Screening crystals that contain zinc for a target Young's modulus

Which of 10 crystals that contain zinc reaches a Young's modulus of 275 GPa, within 8 GPa? To answer this, the Young's modulus is computed with PET-MAD-S 1.6 in UPET 0.3.1 for one candidate at a time.

As a starting point, the workflow draws on earlier calculations of the volume per atom, listed here for every candidate.

| candidate | volume per atom (Å³) |
|---|---|
| LuZnAgP2 (P3m1) | 18.644 |
| ZnCdHg4Te4S2 (P3m1) | 31.047 |
| MgZnCdHgS4 (P3) | 23.369 |
| Zn3AsP (Cmme) | 18.971 |
| ZrZnN2 (P3m1) | 12.236 |
| Zn4TeS3 (Amm2) | 21.737 |
| Zn3Te2Se (I-4m2) | 26.525 |
| Zn3AgPt4 (I4/mmm) | 14.740 |
| Mg3ZnSi4N8 (P1) | 10.529 |
| LiZnPSe4 (I-4) | 24.951 |

Earlier results for crystals that contain zinc indicate that a larger volume per atom mostly goes with a lower Young's modulus, and the workflow uses this to choose among the candidates.

The search starts with Zn4TeS3, and the calculation gives 79 GPa. With the last result too low, Mg3ZnSi4N8 is chosen next for its smaller volume per atom of 10.529 Å³. Its calculation gives 279 GPa. This crystal satisfies the target within the tolerance, which ends the search after two runs.